**Matching a chosen mean nearest-neighbour distance within crystals that contain cobalt**

Which of these 13 crystals that contain cobalt comes to a mean nearest-neighbour distance of 2.4567 Å within 0.0300 Å? Candidates are taken one at a time, with MACE-MPA-0 calculations in MACE.

Below, for each candidate, is its mean atomic mass, which is known beforehand.

```
candidate             mean atomic mass (u)
Co2CuPtO4 (P2/c)                      55.1
MnCoPd2 (Cm)                          81.7
ZrCo2H4 (I4_1/a)                      30.4
Co3Bi2Te2 (C2/m)                     121.4
Nb2Co2NiPtSi4 (C222)                  67.0
CoNiIrMo (Pmmm)                      101.4
InCoNi (P6_3/mmc)                     77.5
CoAs (NiAs type)                      66.9
AlInCoRu (P4mm)                       75.5
ZnCo2Ge (Heusler)                     64.0
Al6Co2NiCuRh2 (Pmm2)                  50.7
Fe2Co3Ag3 (Pmmm)                      76.5
FeCoPd2 (Pmmm)                        81.9
```

As a guide: in earlier results for crystals that contain cobalt, a higher mean atomic mass usually came with a larger mean nearest-neighbour distance.

A first run on MnCoPd2 returns a mean nearest-neighbour distance of 2.6352 Å.

That is too high, so a crystal with a lower mean atomic mass is next: Nb2Co2NiPtSi4, whose mean atomic mass is 67.0 u. It gives 2.3342 Å.

On a straight line through the last two results, the target would lie at a mean atomic mass of roughly 73.0 u. Among the remaining candidates AlInCoRu comes closest, with 75.5 u. It gives 2.6043 Å.

Stopping here. The target was 2.4567 Å, and the results together with the guiding rule put the mean atomic mass between 67.0 u and 75.5 u. No candidate still to be tried falls within that window. The nearest we got was Nb2Co2NiPtSi4's value of 2.3342 Å.